At which share of Ni replaced by Cu does the lattice parameter a of Co3Ni5 (P2/m) come to 4.9929 Å within 0.0050 Å? This was determined from a series of EAM calculations performed with LAMMPS. Runs are available at 0, 20, 60, 80 and 100 % and at no other settings.

The first run, at 20 %, gives 5.0092 Å.

The value exceeds the target. To establish the direction of change, we ran a second calculation at 60 %, which yields 5.0325 Å.

This moves away from the target. Going in the opposite direction to 0 % yields 4.9916 Å.

As this falls within the tolerance, the search stops, having taken three runs in total.